### Screening of crystals that contain magnesium for a chosen Debye temperature

I searched 13 crystals that contain magnesium for a Debye temperature of 275.0 K within 20.0 K. The Debye temperature of each candidate was computed individually with PET-MAD-S 1.6 in UPET. The mean atomic mass of each candidate is already known and is listed below.

```
candidate             mean atomic mass (u)
MgCdTeSe (P3m1)                         86
Rb2Mg2SbP (P4mm)                        62
MgCd3O4 (Pm-3m)                         53
MgTiO3 (R-3)                            24
Mg2PBr (P3m1)                           40
MgZn4Te5 (I-4m2)                        92
Mg10TeSe8S (Cm)                         52
MgZr2Ti (P4/mmm)                        64
MgBe4Se4S (Imm2)                        41
MgTiCu2Te4 (I-4)                        89
MgS (rock salt)                         28
Mg2Ge (antifluorite)                    40
MgAl2Se4 (spinel)                       56
```

Earlier results show a tendency among crystals that contain magnesium: a higher mean atomic mass mostly goes with a lower Debye temperature. This served as a guide for the choice.

I began with MgZn4Te5, which gave 218.2 K.

With the result too low, a lower mean atomic mass was called for, and MgCdTeSe (86 u) came next, giving 180.8 K.

With MgCdTeSe, the value moved away from the target instead of toward it, so the mean atomic mass cannot be the only factor. To bring the value up, I chose MgZr2Ti, whose mean atomic mass is lower at 64 u. Its result was 271.5 K.

Its value matches the target of 275.0 K within the tolerance, so this is the crystal I was looking for.